Screening crystals of space group P-3m1 that contain tellurium by maximum zone-centre phonon frequency without LO shift

Our target is a maximum zone-centre phonon frequency without LO shift of 251 cm⁻¹, within 5 cm⁻¹, among 10 crystals of space group P-3m1 that contain tellurium. The maximum zone-centre phonon frequency without LO shift is calculated one crystal at a time with r2SCAN+rVV10 in the unnamed code.

For reference, these are the volumes per atom of the candidates from earlier calculations.

```json
[
  {"candidate": "Pb2Bi2Te5", "volume per atom (Å³)": 35.218},
  {"candidate": "In2Ge2Te5", "volume per atom (Å³)": 29.279},
  {"candidate": "GeSb4Te7", "volume per atom (Å³)": 31.667},
  {"candidate": "Ca2Bi2Te5", "volume per atom (Å³)": 35.158},
  {"candidate": "Sc2Ge2Te5", "volume per atom (Å³)": 28.500},
  {"candidate": "Sc4GeTe7", "volume per atom (Å³)": 29.455},
  {"candidate": "Sr2Bi2Te5", "volume per atom (Å³)": 36.914},
  {"candidate": "Mg2Bi2Te5", "volume per atom (Å³)": 34.630},
  {"candidate": "Ba2Bi2Te5", "volume per atom (Å³)": 38.910},
  {"candidate": "GeBi4Te7", "volume per atom (Å³)": 33.471}
]
```

For crystals of space group P-3m1 that contain tellurium, earlier results suggest a simple rule: a larger volume per atom mostly means a lower maximum zone-centre phonon frequency without LO shift. We follow it here.

1. Starting with Ca2Bi2Te5, we get 202 cm⁻¹.
2. Below the target, so we choose GeSb4Te7, whose volume per atom of 31.667 Å³ is smaller, and obtain 175 cm⁻¹.
3. Contrary to the tendency, the result for GeSb4Te7 moves away from the target. Other factors besides the volume per atom matter, and we go on. Since the result is below the target, we pick Sc2Ge2Te5, with a smaller volume per atom of 28.500 Å³. Result: 246 cm⁻¹.

Close enough to 251 cm⁻¹. This crystal is the one we were after.